# A screen of crystals that contain iridium by Fermi velocity

The question here is which of 11 crystals that contain iridium reaches a Fermi velocity of 1.98 ×10⁵ m/s, within 0.20 ×10⁵ m/s. Candidates are calculated one after the other with PW91, using SIESTA 5.4.2. The following table collects the volume per atom of the candidates, as found in earlier calculations.

```
candidate           volume per atom (Å³)
IrRu (R-3m)                         14.2
TaIr3 (Cu3Au type)                  15.1
Cu2AgIr (C2/m)                      14.3
ZrIr3 (Cu3Au type)                  15.8
AgIrRu2 (C2/m)                      14.9
CuIr (P4/mmm)                       13.5
Ni2CuIr (Pmmm)                      12.1
IrSn2 (fluorite)                    22.5
PtIr (CsCl type)                    15.4
IrSi (CsCl type)                    13.7
IrRu2 (CdI2 type)                   14.1
```

Among crystals that contain iridium, earlier results suggest that a larger volume per atom mostly goes with a higher Fermi velocity. The search uses this to choose the next candidate.

The first candidate is ZrIr3, and its Fermi velocity comes out as 5.02 ×10⁵ m/s. Too high, so the next choice is CuIr, whose volume per atom is smaller (13.5 Å³). The result is 3.41 ×10⁵ m/s. To bring the result down, the search picks a crystal with a smaller volume per atom: Ni2CuIr (12.1 Å³). It gives 1.95 ×10⁵ m/s. This is the crystal that was looked for, found after three runs.